Hunting for a particular surface energy among films with (111) faces

We look for a crystal with a surface energy of 1.9 J/m², within 0.1 J/m², among 14 films with (111) faces, calculating one candidate after another with MACE-MPA-0 in MACE. The table that follows sets out the mean nearest-neighbour distance for each candidate, taken from earlier calculations.

<table>
<tr><th>candidate</th><th>crystal structure</th><th>film</th><th>mean nearest-neighbour distance (Å)</th></tr>
<tr><td>Al(111)</td><td>fcc</td><td>7.0 Å</td><td>2.8558</td></tr>
<tr><td>LuGa3(111)</td><td>Cu3Au type</td><td>12.0 Å</td><td>2.9145</td></tr>
<tr><td>PdRu3(111)</td><td>Cu3Au type</td><td>17.5 Å</td><td>2.6485</td></tr>
<tr><td>GdTl3(111)</td><td>Cu3Au type</td><td>5.5 Å</td><td>3.2765</td></tr>
<tr><td>Te(111)</td><td>Pm-3m</td><td>14.5 Å</td><td>3.1118</td></tr>
<tr><td>TaCo3(111)</td><td>Cu3Au type</td><td>6.2 Å</td><td>2.5618</td></tr>
<tr><td>Li3As(111)</td><td>Cu3Au type</td><td>11.4 Å</td><td>2.7317</td></tr>
<tr><td>Mg3Cd(111)</td><td>Cu3Au type</td><td>5.1 Å</td><td>3.1459</td></tr>
<tr><td>Mg2Si(111)</td><td>antifluorite</td><td>14.6 Å</td><td>2.7157</td></tr>
<tr><td>Zr3Al(111)</td><td>Cu3Au type</td><td>10.1 Å</td><td>2.9806</td></tr>
<tr><td>W(111)</td><td>bcc</td><td>3.6 Å</td><td>2.5386</td></tr>
<tr><td>Fe3Ge(111)</td><td>Cu3Au type</td><td>6.3 Å</td><td>2.5382</td></tr>
<tr><td>Th3Y(111)</td><td>Cu3Au type</td><td>11.5 Å</td><td>3.5072</td></tr>
<tr><td>ZnPt3(111)</td><td>Cu3Au type</td><td>6.7 Å</td><td>2.7391</td></tr>
</table>

For films with (111) faces, past results indicate that the mean nearest-neighbour distance and the surface energy tend to move in opposite directions. A larger mean nearest-neighbour distance therefore points to a lower surface energy, which informs the next choice.

Beginning with TaCo3(111), we obtain a surface energy of 2.6 J/m². That is too high, so the next candidate should have a larger mean nearest-neighbour distance: ZnPt3(111), with 2.7391 Å. It gives 1.4 J/m². Joining the last two results with a straight line gives a mean nearest-neighbour distance of about 2.6652 Å for the target, and among the remaining crystals PdRu3(111) (2.6485 Å) lies nearest. Its result is 1.9 J/m². This crystal is the one the search set out to find.